At what pressure does the band gap of HgI (I4/mmm) reach 0.62 eV, within 0.02 eV? Calculations with rev-vdW-DF2 in VASP answer the question. Runs were possible at a fixed set of values, namely 0, 0.5, 1 and 2 GPa.

The search begins at 0 GPa, which gives 1.08 eV. The first result, from an end of the range, was too high. All remaining settings lie on one side of it. The next choice is 1 GPa. That run returns 0.82 eV. Following a straight line through the last two points leads to about 1.77 GPa. The nearest setting on offer is 2 GPa, and it yields 0.63 eV. The value falls within the tolerance. With three runs, the search is complete.